The question for MoTeSe (P-6m2) is at which biaxial strain in the (0001) plane its minimum direct gap reaches 0.55 eV, within 0.02 eV. We are answering it with LDA calculations in GPAW. Runs are only possible at -1, 0, +1 and +2 %.

First up is the run at -1 %, which gives 0.86 eV. A value that is too high from the very end of the range narrows things down to one side. Our next run therefore used 0 %, and it returned 0.74 eV. From the last two points, a straight line hits the target at roughly +1.6 %. The closest setting on offer is +2 %, with a result of 0.54 eV. That result falls inside the tolerance, which completes the search.